Search over biaxial strain in the (001) plane for a chosen density of ZnO (rock salt)

The question is at which biaxial strain in the (001) plane the density of ZnO (rock salt) reaches 6.92 g/cm³, within 0.01 g/cm³. This is answered by calculations with PBEsol in Quantum ESPRESSO. Apart from -1, -0.5, 0, +0.5 and +1 %, no settings are accessible to the runs.

The initial run was done at 0 % and yields 6.96 g/cm³. The value so far is too high. Since stretching a crystal usually lowers its density, the next run uses +0.5 %, which gives 6.93 g/cm³. That lies within the tolerance, and no further runs were needed.